This search targets a minimum direct gap of 1.90 eV, within 0.01 eV, for Zn4Si2GeSnN8 (P1). The variable is the strain along [100] under uniaxial stress, and PBE calculations in VASP 6.6.1 supply each value. Only the settings -3, -2, -1 and 0 % enter the calculations, so the answer must come from among them.

We begin at -1 % and obtain 1.84 eV. The value lies below the target. One run alone does not reveal the direction, so we try -3 % next and obtain 1.95 eV. A linear estimate places the target at about -2.1 %. Taking the nearest available setting, -2 %, we obtain 1.90 eV. With this result inside the tolerance, the search concludes.

The next table sets out each of these runs in the order in which they were performed.

```
strain (%)  minimum direct gap (eV)
-1                             1.84
-3                             1.95
-2                             1.90
```